Our goal here is a minimum direct gap of 1.822 eV for WMoO6 (P2_1/m), within 0.030 eV. We vary the biaxial strain in the (001) plane and calculate each setting with LDA in SIESTA. The geometry comes from another method: we relax each crystal structure with rev-vdW-DF2 before computing anything else. The runs are limited to -1.5, -0.75, 0, +0.75 and +1.5 %, and nothing in between.

We begin with +0.75 %, which gives 1.976 eV. That lands above the target. To see which way to go, we run a second time at 0 % and get 1.817 eV. That is within the tolerance, so we stop here after two runs.